The question is at which pressure the density of LuAuSn (half-Heusler) reaches 11.04 g/cm³, within 0.02 g/cm³. I answer it with PBE calculations in GPAW. I can run the calculations at 0, 1, 2 and 3 GPa and at no other settings.

At 2 GPa, the first run comes out at 11.29 g/cm³.

The value so far is too high. Since pressure raises the density, I move to 0 GPa, which gives 11.04 g/cm³.

This meets the target 11.04 g/cm³ within the tolerance, so no further runs are needed.